The question here concerns Si3Ge2Sn3C4 (P3m1): for what pressure is its lattice parameter a equal to 3.197 Å, within 0.008 Å? I address it with PET-MAD-S 1.6, as implemented in UPET. Calculations are available only at the following settings: 0, 5, 10 and 20 GPa.

I started the search at 5 GPa, where the value comes out as 3.296 Å. The value so far is too high. Since pressure usually shortens the lattice parameters, I move to 20 GPa, which gives 3.192 Å.

The result falls within the tolerance, and two runs were enough to reach it. An interpolation between the runs puts the setting for exactly 3.197 Å at roughly 19.28 GPa.